# Effect of biaxial strain in the (001) plane on the volume per atom of ZnIn2Se4 (Aem2)

Target: a volume per atom of 26.7 Å³ for ZnIn2Se4 (Aem2), within 0.1 Å³. Setting varied: biaxial strain in the (001) plane. Method: PET-MAD-S 1.6 in UPET. Keep in mind that the calculations are available at -2.4, -1.2, 0, +1.2 and +2.4 % and at no other settings.

At 0 %, the result is 27.4 Å³. At this point the result is too high. It is known that stretching a crystal usually gives it more volume. Following that, the next run uses -1.2 %, and the value there is 27.1 Å³. Fitting a straight line to the last two runs gives about -2.8 %. The nearest available setting, -2.4 %, yields 26.7 Å³. This is acceptably close to the target of 26.7 Å³, so the search is complete.